It is to be determined at which biaxial strain in the (110) plane the minimum direct gap of RbF (rock salt) reaches 5.60 eV, within 0.01 eV. This is answered by calculations with PBE in the unnamed plane-wave code. No setting other than -3, -2, -1 and 0 % can be used in a run.

Starting at 0 %, the first result is 5.55 eV. Because the first run was placed at the end of the available range and its value was too low, the search is restricted to the settings on one side. The next run uses −2 %, and 5.64 eV is obtained. A straight line through the last two runs reaches the target at about −1.1 %. The nearest available setting, −1 %, is used next and gives 5.60 eV. The search therefore ends, the target of 5.60 eV having been reached within the tolerance after three runs.